Screening films that contain bismuth for a target work function

Among 13 films that contain bismuth, we seek one with a work function of 2.0 eV ± 0.1 eV, computing candidates in turn with PBEsol using VASP 6.6.1. From earlier calculations, the candidates have the following mean nearest-neighbour distances:

```
candidate,crystal structure,film,mean nearest-neighbour distance (Å)
CuAuSnBi(10-10),–,"7 Å, Bi at the surface",2.64
HoBi(001),rock salt,6.3 Å,3.16
Ba2Bi(100),I4/mmm,5.2 Å,3.47
InBi(10-10),NiAs type,7.2 Å,3.09
GaIn3Bi4(001),I-42m,14.7 Å,2.98
CuBi2(101),I4/mcm,6.6 Å,2.71
Os3Bi2Sb4(100),–,"9 Å, Bi at the surface",2.59
CaBi2(110),Cmcm,9.1 Å,3.15
PtBi(10-10),NiAs type,3.8 Å,2.77
NiPdBi2(11-20),P-3m1,6.3 Å,2.66
GeBiTe2(110),P2/m,12.3 Å,2.87
Mg3Bi(111),Cu3Au type,15.8 Å,3.19
LaBi(001),rock salt,13.1 Å,3.24
```

Among films that contain bismuth, a larger mean nearest-neighbour distance has mostly gone with a smaller work function in earlier results, and this guides the search.

For CuAuSnBi(10-10), the first candidate, the work function is 4.4 eV.

The value is too high. Ba2Bi(100), with a larger mean nearest-neighbour distance (3.47 Å), gives 2.0 eV.

This crystal is the one sought, and the search ends.